The aim is to identify the share of In replaced by Al for which the lattice parameter a of GaIn2Te3 (C2/m) equals 13.71 Å to within 0.03 Å. This is addressed by calculations with VASP 6.6.1 at the r2SCAN level. Runs are possible at 0, 25, 50, 75 and 100 % only, and no other settings were considered.

At 50 %, a value of 14.24 Å is obtained.

With the value too high and the direction of change not yet known, a second setting, 25 %, is tried. This gives 14.29 Å.

The last change moved the result away from the target. The setting is therefore changed in the opposite direction, to 75 %, which gives 14.07 Å.

Although the last step was in the correct direction, it was too small. A run at 100 %, further along, yields 13.72 Å.

This is within the tolerance of the target, 13.71 Å, and the search was ended after four runs.